We ask at which biaxial strain in the (001) plane the volume per atom of PtSn2Se3S3 (Cm) reaches 23.497 Å³, within 0.020 Å³. r2SCAN+rVV10 calculations in VASP answer this. Calculations are available only at 0, +0.8, +1.6 and +2.4 %.

At 0 %, the result is 23.237 Å³. The value so far is too low. Since stretching a crystal usually gives it more volume, the next run uses +1.6 %. It gives 23.490 Å³. The tolerance is met, and the search ends here.